Exercise: finding a wanted density among crystals of space group Cmmm

There are 13 candidates, all of them crystals of space group Cmmm. We want one with a density of 6.91 g/cm³, accurate to 0.20 g/cm³. The calculations use PBEsol, run in GPAW. Each candidate's mean atomic mass is given below. These values are known before the search begins.

```
candidate   mean atomic mass (u)
NbW3Si8                     72.4
Si3GeO8                     23.7
NbNF                        42.0
TiMo                        71.9
LaNiCu4                     75.3
BaSrPd4As4                  95.0
MnAl4NiRh2                  53.4
InAsF4                      44.3
SrCo2O3                     42.2
Fe2CoIr                     90.7
Al4CuIr                     60.6
NbCrSe4                     76.8
FeCo3                       58.2
```

Among crystals of space group Cmmm, a higher mean atomic mass mostly goes with a higher density. This is known from earlier results. It helps us choose the next candidate.

First we take NbNF. Its density is 5.61 g/cm³. This is too low. So we choose a crystal with a higher mean atomic mass: MnAl4NiRh2, with 53.4 u. It gives 7.01 g/cm³. This is within the tolerance. So this crystal is the one we were looking for.